The question is which biaxial strain in the (001) plane gives Si5Ge7 (Cm) a band gap of 0.16 eV, within 0.02 eV. It was answered by calculations with PBEsol in GPAW 26.7.0. Bear in mind that we can only look at -3.6, -2.4, -1.2 and 0 %, since those are the settings for which runs can be done here.

Starting from 0 %, the first result is 0.44 eV. The first run sat at one end of the available settings and its value came out too high. That leaves only the settings on one side, so the next run uses -2.4 %, which gives 0.16 eV. The search is finished: the result lies within the tolerance, reached in two runs.